This search looks for the pressure at which YGaN2 (P-4m2) has a lattice parameter a of 3.44 Å, within 0.01 Å. Each run uses AM05 in Quantum ESPRESSO 7.5. Runs are available only at 0, 2.5, 5 and 7.5 GPa.

Starting at 0 GPa, the calculation gives 3.46 Å.

The last result was too high. The next setting was chosen on the side indicated by a known effect. That effect is that pressure usually shortens the lattice parameters. With 5 GPa, the value is 3.42 Å.

A linear estimate from the last two runs puts the target near 2.5 GPa. The closest setting is 2.5 GPa, which gives 3.44 Å.

The target of 3.44 Å is reached within the tolerance. The search ends here after three runs.